Aim: find the pressure at which TaAlCu (Amm2) has a mean nearest-neighbour distance of 2.5208 Å, within 0.0010 Å. Calculations with PET-OMAD-S in UPET. Only the following settings are open for runs: 0, 2, 4 and 6 GPa.

Run 1, at 0 GPa, gives 2.5377 Å.

With the value too high, 4 GPa is taken next, since pressure usually brings the atoms closer together. Obtained: 2.5202 Å.

That meets the target 2.5208 Å within tolerance. Search stopped after two runs.

Exactly 2.5208 Å would lie at about 3.86 GPa, interpolated from the runs.